**Uniaxial strain along z and the volume per atom of MgS (rock salt)**

Task: find the uniaxial strain along z at which MgS (rock salt) has a volume per atom of 16.96 Å³ (tolerance 0.04 Å³). Method: PBEsol, in the unnamed code. Given: calculations can be carried out at -3, -2.5, -2, -1, -0.5, 0, +1.5, +2, +2.5 and +3 % and at no intermediate or further setting.

Run 1 (0 %): 17.39 Å³. The value so far is too high. Since stretching a crystal usually gives it more volume, the next setting is -2.5 %, on the side this indicates. It gives 16.96 Å³. This is close enough to the target, and the search ends here after two runs.